Among 12 crystals that contain niobium, the workflow searches for one with a formation energy of -1.3651 eV/atom within 0.1000 eV/atom. The formation energy is obtained from WC calculations in SIESTA, one candidate at a time. The following table gives the volume per atom of the candidates, as obtained in earlier calculations.

| candidate | volume per atom (Å³) |
|---|---|
| ScNbO4 (P2/c) | 11.56 |
| ZrNbB4 (P6/mmm) | 9.62 |
| Nb3Ag (Cmmm) | 17.43 |
| HfNbB4 (P6/mmm) | 9.47 |
| NbW (Cmmm) | 16.58 |
| NbVO4 (Cmmm) | 10.82 |
| HfTiNbN3 (P3m1) | 10.54 |
| TaNbSb2 (Cm) | 21.07 |
| TaNbSb4 (P2/c) | 22.65 |
| NbMo3 (Cmmm) | 15.98 |
| HfTaNbN3 (P3m1) | 10.88 |
| TaNb2 (cubic Laves) | 18.24 |

Among crystals that contain niobium, a larger volume per atom has mostly gone with a higher formation energy in earlier results. This trend guides the choice of candidates.

1. The first calculation is for ScNbO4. Its formation energy comes out as -3.2241 eV/atom.
2. Because the value is too low, the search turns to TaNb2, which has a larger volume per atom (18.24 Å³). The calculation gives 0.1461 eV/atom.
3. From the last two points, a straight line predicts a volume per atom of roughly 15.24 Å³. The nearest remaining crystal is NbMo3, with 15.98 Å³. It yields -0.0606 eV/atom.

The search over three runs did not find the crystal it was looking for. Based on the guiding rule and the values obtained, its volume per atom should lie between 11.56 Å³ and 15.98 Å³. No untried candidate falls in this window. The value closest to the aim was -0.0606 eV/atom, for NbMo3.